# Young's modulus among crystals of space group R3 that contain platinum

We look for a crystal with a Young's modulus of 163.09 GPa, allowing 6.00 GPa. There are 9 candidates, all crystals of space group R3 that contain platinum. The calculations use MACE-MPA-0 in MACE, one candidate at a time.

We already have the formation energy of each candidate from earlier calculations. They are listed below.

```
candidate   formation energy (eV/atom)
PdPt3BiSb7                     -0.4112
Al4Ni3Pt                       -0.7310
Co6NiPtSi8                     -0.5470
Al4CuPt3                       -0.8716
Pd3PtSi4                       -0.4203
PdPt3Bi7Sb                     -0.2782
Ni3PtGe4                       -0.1982
Pt4SbAs7                       -0.4954
In4Ni3Pt                       -0.1476
```

The rule for crystals of space group R3 that contain platinum is simple. A higher formation energy mostly comes with a lower Young's modulus. So formation energy guides the search.

The first candidate is PdPt3BiSb7. Its Young's modulus comes out as 102.92 GPa. That is too low. So a crystal with a lower formation energy is next: Co6NiPtSi8, with -0.5470 eV/atom. It gives 250.94 GPa. Draw a straight line through the last two results. It meets the target at a formation energy of about -0.4664 eV/atom. So we try Pt4SbAs7, whose formation energy is -0.4954 eV/atom. It gives 163.15 GPa. This crystal matches the target. The search ends.